Goal: find the biaxial strain in the (0001) plane at which Ca3WO6 (R-3) has an in-plane stress of 2.12 GPa (±0.40 GPa). All runs used r2SCAN in VASP. Runs are only available at -2, -1, +1 and +2 %.

I started at +2 % and got 3.63 GPa.

Since more stretching needs more tensile stress and the value so far is too high, +1 % is the next setting to try. It gives 1.85 GPa.

That meets the target of 2.12 GPa within the tolerance, so no further runs are needed.

Between the runs, exactly 2.12 GPa corresponds to about +1.15 % by interpolation.